Exercise: search 10 crystals of space group P-4m2 that contain nitrogen for a lattice parameter a of 3.9117 Å. The tolerance is 0.0200 Å. We calculate one candidate at a time with SevenNet-0 in SevenNet. We already have the mean atomic mass for each crystal. It is shown in the table.

\begin{tabular}{lr}
\hline
candidate & mean atomic mass (u) \\
\hline
KVCuN2 & 36.3 \\
In2AsN & 79.6 \\
KNbCuN2 & 44.7 \\
ScTaN2F2 & 48.7 \\
GaInN2 & 53.1 \\
RbInCuN2 & 58.4 \\
YGaN2 & 46.7 \\
YTaN2F2 & 56.0 \\
ScGaN2 & 35.7 \\
CsVCuN2 & 55.1 \\
\hline
\end{tabular}

Earlier results for crystals of space group P-4m2 that contain nitrogen show a trend. Those with a higher mean atomic mass mostly have a larger lattice parameter a. We use this to guide the choice.

1. The first candidate is CsVCuN2. Its lattice parameter a comes out as 3.6048 Å.
2. That value is too low. A higher mean atomic mass should help, so we try In2AsN (79.6 u). The result is 3.9238 Å.

That is close enough to 3.9117 Å. This crystal is our answer.